This search addresses the biaxial strain in its plane at which NaNbCl6 (single layer) attains a mean nearest-neighbour distance of 2.3997 Å (tolerance 0.0002 Å), using GPAW 26.7.0 at the PBEsol level. Runs could be performed at -3, -1.5, 0, +1.5 and +3 % only.

A value of 2.4023 Å results from the initial calculation at 0 %. Because stretching a crystal usually moves its atoms apart and the current value was too high, -1.5 % was chosen for the next run, giving 2.4002 Å.

The direction is confirmed but the distance is too short, so the next run is placed at -3 %. It results in 2.3990 Å. No setting meets the tolerance. The neighbouring settings -3 % and -1.5 % give results either side of the target of 2.3997 Å, but neither lies close enough. The nearer is -1.5 %, with 2.4002 Å, and a straight line between the two results reaches 2.3997 Å at about -2.1 %.

A complete list of the runs, in order of execution, is provided in the following table.

```
strain (%)  mean nearest-neighbour distance (Å)
0                                        2.4023
-1.5                                     2.4002
-3                                       2.3990
```